Dependence of the density of Mg14AlSb (P-6m2) on the biaxial strain in the (10-10) plane

The aim is to find the biaxial strain in the (10-10) plane at which the density of Mg14AlSb (P-6m2) reaches 2.24 g/cm³, within 0.01 g/cm³. Calculations with BLYP in SIESTA 5.4.2 are used to answer this. Calculations are available only at the settings -3.6, -2.4, -1.2 and 0 %.

Starting at 0 %, the calculation produces 2.19 g/cm³.
The value so far is too low. Since stretching a crystal usually lowers its density, the next run used −1.2 %, which gave 2.22 g/cm³.
A linear estimate from the last two results places the target near −2.0 %. The closest setting that can be used is −2.4 %, and it yields 2.24 g/cm³.
The target is met at −2.4 %, where the calculation gives 2.24 g/cm³. This took three runs.